Films with (111) faces: search for a prescribed electron affinity

Calculations with PBEsol in VASP are carried out on 9 films with (111) faces, one at a time, to find one with an electron affinity of 0.79 eV, within 0.10 eV.

For all candidates, the band gap has already been calculated. The values are collected below.

```
candidate      crystal structure                              film  band gap (eV)
Ag2O(111)                      –            11 Å, O at the surface           0.39
Cs2TiCl6(111)              Fm-3m                            11.8 Å           2.32
Si3Br(111)                     –  9 Å, H-capped, Br at the surface           0.75
SrF2(111)               fluorite                             6.7 Å           6.41
C(111)                   diamond                  10.3 Å, H-capped           2.81
Rb2Se(111)          antifluorite                             9.2 Å           1.79
Li2Te(111)          antifluorite                            11.3 Å           2.73
CeO2(111)               fluorite                            12.5 Å           1.92
Na2O(111)           antifluorite                            19.2 Å           1.69
```

In earlier results for films with (111) faces, those with a larger band gap have mostly shown a smaller electron affinity. The search makes use of this relation when selecting candidates.

1. For Li2Te(111), the first crystal considered, the calculation gives 1.82 eV.
2. The value lies above the target. The search therefore moves to C(111), whose band gap of 2.81 eV is larger, and obtains 0.77 eV.

With this result the search is complete after two runs. The crystal matches 0.79 eV within the tolerance.